Which of 15 crystals of three elements has an elastic constant C11 of 195.2 GPa, within 10.0 GPa? We calculate the elastic constant C11 with MACE-MPA-0 in MACE 0.3.16, one candidate at a time.

The table lists the volume per atom for each candidate. These values come from earlier calculations.

| candidate | structure | volume per atom (Å³) |
|---|---|---|
| Mn3FeNi12 | Im-3m | 11.366 |
| Y2Al5In | I4/mmm | 20.348 |
| Si5Ge4C | R3m | 19.560 |
| PdWGe | P-62m | 14.980 |
| AlInO3 | cubic perovskite | 10.415 |
| Ga2SbAs | P-4m2 | 26.723 |
| Ni4Cu5Pt | P4/mmm | 11.923 |
| Co2NiPt | R3m | 12.527 |
| Al2SbAs | P3m1 | 26.375 |
| MnCoSn2 | P6/mmm | 17.874 |
| As2SeO2 | I4/mmm | 14.798 |
| Ba3GeSe4 | Pm-3m | 34.179 |
| NbAl5Pt2 | I4/mmm | 15.204 |
| CoPtSi4 | P4/mmm | 14.551 |
| Sc3HfN4 | Pm-3m | 11.414 |

We use a trend from earlier results. In crystals of three elements, the elastic constant C11 is mostly lower when the volume per atom is larger.

For MnCoSn2, the first candidate, the elastic constant C11 is 183.0 GPa.

The result is below the target. Next: a crystal with a smaller volume per atom, namely NbAl5Pt2 (15.204 Å³). Result: 198.2 GPa.

This is the crystal we wanted. It took two runs.